The task is to find which of 11 crystals of space group Pm-3n has a volume per atom of 15.925 Å³, to within 0.200 Å³. Calculations with r2SCAN in the unnamed code give the volume per atom of one candidate at a time.

The known mean atomic mass of the candidates is collected in the following table.

```
candidate  mean atomic mass (u)
Cu3As                     66.39
Mo                        95.95
V3Al                      44.95
Zr3Au                    117.66
RhMo3                     97.69
Ta3Au                    184.95
V3Au                      87.45
Ti3Pd                     62.51
V3Ge                      56.36
Cr3Ga                     56.43
V3Sb                      68.65
```

Earlier results indicate that, within crystals of space group Pm-3n, the volume per atom is mostly larger where the mean atomic mass is higher. This trend guides the selection.

The first candidate is V3Au, and its volume per atom is 14.173 Å³.

The result falls short of the target. We turn to a crystal with a higher mean atomic mass, Zr3Au with 117.66 u, and obtain 20.888 Å³.

A straight line through the last two results puts the target at a mean atomic mass of about 95.33 u. Of the candidates left, Mo comes nearest with 95.95 u, and it gives 15.887 Å³.

This meets the target of 15.925 Å³, so this crystal is the one sought.